Search among crystals that contain arsenic for a given effective hole mass

The aim is to find which of 9 crystals that contain arsenic has an effective hole mass of 2.585 mₑ, within 0.007 mₑ. The effective hole mass is calculated with LMBJ in VASP, one candidate at a time. Structural relaxation preceded these calculations and was done with r2SCAN. Earlier calculations provide the band gaps below for the candidates.

| candidate | band gap (eV) |
|---|---|
| Al3Sb2As (Imm2) | 1.60 |
| AlGaInAs3 (Imm2) | 1.36 |
| BeCdGe2As4 (I-4) | 0.89 |
| AlGa2Sb2As (Imm2) | 1.25 |
| Al3As2P (I-4m2) | 2.16 |
| AlGa2AsP2 (Imm2) | 2.27 |
| BaHfAs2O8 (P-3m1) | 5.93 |
| CdGeAs2 (I-42d) | 0.51 |
| In3As2P (I-4m2) | 0.83 |

The choice is guided by earlier results for crystals that contain arsenic: where the band gap is larger, the effective hole mass is mostly larger as well.

First, Al3Sb2As is calculated: 0.256 mₑ. Since the value falls short of the target, BaHfAs2O8 follows, with a larger band gap (5.93 eV) and a result of 2.586 mₑ. This crystal satisfies the target within tolerance and is the one sought.